Which of the crystals of space group P4/mmm that contain selenium has the elastic constant C13 we are after

To find which of 9 crystals of space group P4/mmm that contain selenium reaches an elastic constant C13 of 23.68 GPa (within 0.90 GPa), I calculated candidates one after the other using PET-OMAD-S in UPET 0.3.1.

The table below collects the volume per atom of the candidates from earlier calculations.

```
candidate    volume per atom (Å³)
HgSnSe2                    24.174
HgPtTeSe                   21.817
BiSe3                      24.916
SrMgSe2                    25.680
GaAgTeSe                   21.986
Cd2Sn2TeSe3                25.378
NaLiSc2Se4                 20.360
CsIn4Se3                   33.088
MgZnSe2                    19.290
```

The guide here was a trend from earlier results for crystals of space group P4/mmm that contain selenium, in which a larger volume per atom mostly comes with a lower elastic constant C13.

First up was SrMgSe2, with a result of 21.10 GPa.

To bring the value up, I chose BiSe3, with a smaller volume per atom of 24.916 Å³, and it gave 36.99 GPa.

Too high, so I picked Cd2Sn2TeSe3, whose volume per atom of 25.378 Å³ is larger. Its result was 23.52 GPa.

So the answer is Cd2Sn2TeSe3, at 23.52 GPa. It took three runs.